Screening crystals of four elements for a target minimum direct gap

Task: find which of 13 crystals of four elements has a minimum direct gap of 4.203 eV, within 0.200 eV. The minimum direct gap is calculated for one candidate at a time, with HSE06 in the unnamed plane-wave code. The input structures had already been relaxed using PBEsol. Candidates and their known mean atomic mass:

```
candidate            mean atomic mass (u)
Ba3ZrTi2O9 (P4/mmm)                 49.53
Sc2GeTe2Se2 (Imm2)                  82.24
ScAlAsN (P3m1)                      40.22
YSc2In2N5 (R-3m)                    47.85
Ba2CaZr3O9 (Cmmm)                   48.83
Ga4SbAsP2 (R3m)                     67.19
HfSiGe2O8 (Cmm2)                    39.99
Ba4Ti2PtO10 (Cmce)                  58.83
LiScCo4Se8 (F-43m)                  65.67
ScGa2InO6 (R3)                      39.52
Lu2MgHfO6 (R3)                      64.87
Sr2TaBiO6 (Pmm2)                    66.12
AlGa2InO6 (Cm)                      37.72
```

Guide for the choice: among crystals of four elements, a higher mean atomic mass has mostly come with a smaller minimum direct gap in earlier results. Run 1 is ScAlAsN. The minimum direct gap comes out at 2.377 eV. Too low. Next is a crystal with a lower mean atomic mass: ScGa2InO6, at 39.52 u. It gives 4.591 eV. Too high. We choose HfSiGe2O8, with a higher mean atomic mass of 39.99 u. It gives 4.161 eV. The target was 4.203 eV. This crystal meets it, so the search stops.